Screening crystals that contain aluminium for a target effective hole mass

Question: which of 8 crystals that contain aluminium has an effective hole mass of 0.46 mₑ, within 0.01 mₑ? The effective hole mass is calculated with PBEsol+D3 in SIESTA, one candidate at a time. The structures were relaxed beforehand with PBEsol, a different method.

Earlier calculations already provide the minimum direct gaps of the candidates, shown here:

| candidate | structure | minimum direct gap (eV) |
|---|---|---|
| Al5As4P | Cm | 1.856 |
| Al3Ga2InP6 | Cm | 1.613 |
| AlGa2N3 | I-4m2 | 2.495 |
| Al3SbAsP | Imm2 | 1.138 |
| AlGaInAs3 | Cm | 0.671 |
| Al3In3As2P4 | Cm | 1.449 |
| Al3In2SbAs4 | R3m | 0.449 |
| AlB2N3 | I-4m2 | 3.466 |

For crystals that contain aluminium, earlier results suggest that the effective hole mass is mostly larger where the minimum direct gap is larger, so the choice follows the minimum direct gap.

First up is Al3In3As2P4, at 0.26 mₑ.

The result is too low. Next comes Al5As4P, whose minimum direct gap is larger (1.856 eV). It gives 0.26 mₑ.

Since the result falls short of the target, the next candidate is chosen with a larger minimum direct gap. This is AlGa2N3, with a minimum direct gap of 2.495 eV, and its calculation yields 0.46 mₑ.

This is the crystal that was wanted, and the search ends.